**Finding the pressure at which Ta2VSbO10 (Pm) attains a chosen minimum direct gap**

At what pressure does Ta2VSbO10 (Pm) reach a minimum direct gap of 1.30 eV, within 0.01 eV? I addressed this with a series of LDA calculations in VASP 6.6.1. Calculations can be carried out only at the following settings: 0, 5, 10 and 20 GPa.

I began at 0 GPa and obtained 1.26 eV. My first run, at an end of the range of settings, fell short of the target. With every remaining setting on one side of it, I continued with 5 GPa and obtained 1.28 eV.

A straight line through the last two runs reaches the target at about 10.0 GPa. The nearest available setting is 10 GPa, which gave 1.30 eV. With this value inside the tolerance, I stopped the search after three runs in total.

The runs discussed so far are summarised below, in the order in which I made them.

```
pressure (GPa),minimum direct gap (eV)
0,1.26
5,1.28
10,1.30
```